Strain along [11-20] under uniaxial stress needed for a chosen density in LiTaO3 (R3c)

At which strain along [11-20] under uniaxial stress does the density of LiTaO3 (R3c) reach 7.213 g/cm³, within 0.007 g/cm³? We answer this with PBE calculations in the unnamed plane-wave code. We can only run the calculations at -1.5, -0.75, 0, +0.75 and +1.5 %.

Starting at 0 % yields 7.232 g/cm³. Because stretching a crystal usually lowers its density, a result that is too high calls for a move toward +1.5 %. That run gives 7.165 g/cm³.

From the last two runs, a straight line hits the target at roughly +0.43 %. At +0.75 %, the closest setting, the result is 7.199 g/cm³. Between 0 % and +0.75 % there is no further setting to try. Their results enclose the target of 7.213 g/cm³, yet neither meets the tolerance. The best is +0.75 %, at 7.199 g/cm³. A linear estimate puts the target at about +0.43 %.